This search covers 11 crystals of four elements. The target minimum direct gap is 1.995 eV, within 0.080 eV. Candidates are calculated one after the other with PBE+U in VASP. The crystal structures were relaxed beforehand with r2SCAN, a different method.

Each candidate's mean atomic mass is already available:

| candidate | mean atomic mass (u) |
|---|---|
| Sr2HfTiO6 (P4/mmm) | 49.8 |
| TiPbSeO2 (P4/mmm) | 73.2 |
| SrZrAl2O6 (I-42m) | 32.9 |
| Zn2Cd3Se2S3 (R3m) | 72.2 |
| Zn3Be2HgS6 (P3m1) | 50.6 |
| BaTi2PbO6 (P4/mmm) | 53.6 |
| Mg2Zn3HgS6 (P3m1) | 53.1 |
| SrAl2SnO6 (I-42m) | 35.6 |
| SrCaSn2O6 (P4/mmm) | 46.1 |
| Ba2SrTi3O9 (Pmm2) | 43.3 |
| La2Mn2Se2O3 (I4/mmm) | 66.0 |

For crystals of four elements, earlier results link mean atomic mass and minimum direct gap. A higher mean atomic mass mostly comes with a smaller minimum direct gap. The choice below follows this.

The first candidate, SrCaSn2O6, gives 2.596 eV.

The last result is too high, so the search moves to a higher mean atomic mass. BaTi2PbO6 (53.6 u) gives 2.497 eV.

Above the target. Next candidate: La2Mn2Se2O3, with a higher mean atomic mass of 66.0 u. Result: 2.338 eV.

The result is too high. Next is a crystal with a higher mean atomic mass: Zn2Cd3Se2S3, with 72.2 u. It gives 0.829 eV.

Result: no match found. The target was 1.995 eV. The search rule and the completed runs place the expected mean atomic mass between 66.0 u and 72.2 u. None of the remaining candidates falls in that interval. Closest value: 2.338 eV, for La2Mn2Se2O3.